**Searching over biaxial strain in the (0001) plane for a target density in PtRu4 (P-3m1)**

Our question: at what biaxial strain in the (0001) plane does the density of PtRu4 (P-3m1) reach 14.67 g/cm³, within 0.03 g/cm³? We answer it with r2SCAN calculations in VASP. The answer must come from the settings we can actually run. Those are -3, -2, -1 and 0 %, and only those.

The first run is at 0 %. It gives 14.29 g/cm³. So far the value is too low. Since stretching a crystal usually lowers its density, the search moves to -1 %. That run gives 14.47 g/cm³. From a straight line through the last two results, we expect the target near -2.1 %. The nearest setting on offer is -2 %. There we get 14.66 g/cm³. The result lies within the tolerance. The search is over after three runs.